We want the biaxial strain in the (110) plane at which YO (zinc blende) has a strain normal to the plane of −1.242 %, give or take 0.200 %, and find it with PBEsol in GPAW. The runs are restricted to -2, -1, +1 and +2 %. No other settings can be used.

We start at +2 %, which gives −1.569 %. So far the result is too low, and we know that a crystal that is stretched in a plane usually gets thinner across it. That points to −1 % as the next setting. It gives 0.870 %.

The target lies between the results at −1 % and +2 %, so the next run is at +1 %, in between. It gives −0.806 %. The target of −1.242 % sits between the values for the adjacent settings +1 % and +2 %, and neither lies within the tolerance. The search therefore stops with no setting found. The best of the two is +2 %, at −1.569 %, and linear interpolation suggests the target would be reached at about +1.6 %.